### Search among crystals of four elements for a crystal with a set band gap

It is to be found which of 14 crystals of four elements reaches a band gap of 0.95 eV to within 0.10 eV. For this, PBE calculations in Quantum ESPRESSO are run on one candidate at a time. The formation energy of each candidate, as known from earlier calculations, is listed in the following table.

| candidate | structure | formation energy (eV/atom) |
|---|---|---|
| Bi2SbTe2S | P-3m1 | −0.05 |
| Ca4ScNbSe8 | C2/m | −1.42 |
| Sc2AlBiO6 | R32 | −2.56 |
| MoPbH2O6 | R-3 | −1.03 |
| CoNi2RuSi8 | P2/m | −0.37 |
| Ti2SnPb3O9 | Cm | −2.00 |
| Zn5Te2Se2S | Cm | −0.60 |
| Zr2HfTiO8 | Amm2 | −3.23 |
| LaAl2BiO6 | P4/mmm | −2.62 |
| KLiTa2O6 | Pmm2 | −2.66 |
| TaNbAl2O8 | Immm | −2.80 |
| Ga6SbAs3N2 | Cm | −0.05 |
| Sc2Ga3BN6 | Cm | −0.75 |
| Mg2CuGeO4 | Cm | −1.64 |

The selection is guided by a trend seen in earlier results for crystals of four elements: where the formation energy is higher, the band gap is mostly smaller. A first calculation was made for Ga6SbAs3N2, giving 0.00 eV. To bring the result up, a candidate with a lower formation energy is needed. The next calculation is for MoPbH2O6, with a formation energy of −1.03 eV/atom, and gives 0.90 eV. This is the crystal that was looked for, and no further candidates are examined. In total, two runs were required.